We want the pressure at which MoS2 (R3m) has a lattice parameter a of 3.136 Å, give or take 0.001 Å. The runs below use PBE+D3(BJ) in VASP 6.6.1. You can't pick an arbitrary value here. Runs are possible only at 0, 0.5, 1 and 2 GPa.

The run at 0 GPa is the starting point, and it yields 3.152 Å.

At this point the result is too high. The physics helps here: pressure usually shortens the lattice parameters. So 0.5 GPa is the sensible next step, and it returns 3.148 Å.

From the last two results, a straight line hits the target at roughly 2.00 GPa. The nearest setting, 2 GPa, gives 3.136 Å.

The result is within the tolerance around the target, which ends the search after three runs.

Here is the full list of runs, in the order I ran them:

```
pressure (GPa)	a (Å)
0	3.152
0.5	3.148
2	3.136
```